### Search over biaxial strain in the (0001) plane for a target density in Rh3Si2 (P-3m1)

At which biaxial strain in the (0001) plane does the density of Rh3Si2 (P-3m1) come to 8.702 g/cm³, within 0.010 g/cm³? This is determined by calculations with PBEsol in the unnamed plane-wave code. Runs can only be made at the following settings: -2, -1, 0, +1 and +2 %.

The first run, at +1 %, gives 8.792 g/cm³.

The result so far is too high, and stretching a crystal usually lowers its density. On that basis the search continues with +2 %, which returns 8.706 g/cm³. The search ends here, since the result is close enough to the target. Total: two runs.